### Strain along [0001] under uniaxial stress as a handle on the mean nearest-neighbour distance of ZrN (NiAs type)

In this exercise, the strain along [0001] under uniaxial stress is varied until the mean nearest-neighbour distance of ZrN (NiAs type) lies within 0.0006 Å of 2.2927 Å. The mean nearest-neighbour distance is calculated with r2SCAN in VASP. The settings that can be run are -1, -0.5, 0, +0.5 and +1 %, and nothing in between.

We start at 0 % and obtain 2.2952 Å.

So far the result is too high, and it is known that stretching a crystal usually moves its atoms apart. The search therefore continues with -0.5 % and obtains 2.2925 Å.

Since this is within the tolerance, no further runs are needed. In total the search took two runs.

For exactly 2.2927 Å, interpolation between the runs gives a setting of about -0.463 %.